Question: at which biaxial strain in the plane normal to [111] does the shortest interatomic distance of BaZrO3 (cubic perovskite) reach 2.083 Å, within 0.001 Å? Answered by calculations with PBEsol in the unnamed code. Restriction: the setting is limited to -2.5, -1, -0.5 and 0 %.

At 0 %, the first run gives 2.090 Å. It is known that stretching a crystal usually moves its atoms apart. With the value too high, the search moves to -1 %, which gives 2.082 Å. That meets the target: -1 %, with 2.082 Å, after two runs. For exactly 2.083 Å, interpolation between runs points to about -0.875 %.